This page records a search among 12 crystals that contain zirconium for a formation energy of −0.87 eV/atom (tolerance 0.05 eV/atom). Calculations were done one by one with PBE+D3(BJ) in VASP 6.6.1. The mean nearest-neighbour distance of each candidate is already known from earlier calculations, and I list it in the table below.

```
candidate,structure,mean nearest-neighbour distance (Å)
Zr4Hf3TaS16,P3m1,2.537
ZrHfSe2S2,Cm,2.581
ZrF4,Ccce,2.126
ZrHfTiTe6,R3,2.806
ZrHfCl8,P2,2.386
ZrTiTeSe3,Pm,2.618
ZrSn3SeS7,P3m1,2.586
ZrTiS6,Pm,2.294
ZrTiSn2Te8,P2/m,2.848
Zr2Br7Cl,P1,2.537
ZrNbSe4,P-3m1,2.640
ZrHf2TiCl12,P-31m,2.492
```

For crystals that contain zirconium, earlier results point to a pattern: a larger mean nearest-neighbour distance usually comes with a higher formation energy. That is what I went by here. I started with ZrF4, which gives −3.65 eV/atom. Since the result is below the target, I picked ZrHfTiTe6, with a larger mean nearest-neighbour distance of 2.806 Å. Its result is −0.79 eV/atom. Since the result is above the target, I picked ZrNbSe4, with a smaller mean nearest-neighbour distance of 2.640 Å. Its result is −1.05 eV/atom. After three runs, the search ends without a match. Going by the results so far and the rule I used to pick candidates, the crystal I am after should have a mean nearest-neighbour distance between 2.640 Å and 2.806 Å, but none of the untried candidates falls in that range. The closest I got was ZrHfTiTe6, at −0.79 eV/atom.